Target: minimum optical phonon frequency of 178.0 cm⁻¹, tolerance 4.0 cm⁻¹, among 13 crystals of the Cu3Au type. Minimum optical phonon frequency is computed per candidate, using PBEsol in VASP 6.6.1. Volume per atom of the candidates, from earlier calculations:

| candidate | volume per atom (Å³) |
|---|---|
| Fe3Pd | 12.3 |
| Mg3Cd | 21.3 |
| Ni3Pt | 11.7 |
| BaIn3 | 29.6 |
| CoCu3 | 11.1 |
| NbCu3 | 13.4 |
| ScIn3 | 22.1 |
| ThRh3 | 16.9 |
| LiPt3 | 14.0 |
| AgMo3 | 15.4 |
| CuMo3 | 14.3 |
| Ta3Ni | 16.0 |
| TiPd3 | 14.4 |

For crystals of the Cu3Au type, a larger volume per atom has mostly gone with a lower minimum optical phonon frequency in earlier results. That trend steers the selection. Starting point TiPd3, result 143.9 cm⁻¹. Result too low. Next candidate CoCu3, volume per atom 11.1 Å³, smaller than before. Result 177.6 cm⁻¹. The result is close enough to 178.0 cm⁻¹, so this crystal is the one. Search finished.